Which biaxial strain in the (100) plane gives Ni2PdPtSi4 (Pm) a mean nearest-neighbour distance of 2.3462 Å within 0.0010 Å? Runs with PET-OMat-S in UPET answer this. Of all settings, only -1.2, 0, +1.2 and +2.4 % can be used for runs.

The first run, at +2.4 %, gives 2.3690 Å. +1.2 % comes next, because the value is too high and stretching a crystal usually moves its atoms apart. It yields 2.3601 Å. The last two runs, joined by a straight line, put the target near -0.7 %. At -1.2 %, the closest setting available: 2.3456 Å. The search is complete after three runs, as this result lies within tolerance.

The table lists every run in the order performed.

| strain (%) | mean nearest-neighbour distance (Å) |
|---|---|
| 2.4 | 2.3690 |
| 1.2 | 2.3601 |
| -1.2 | 2.3456 |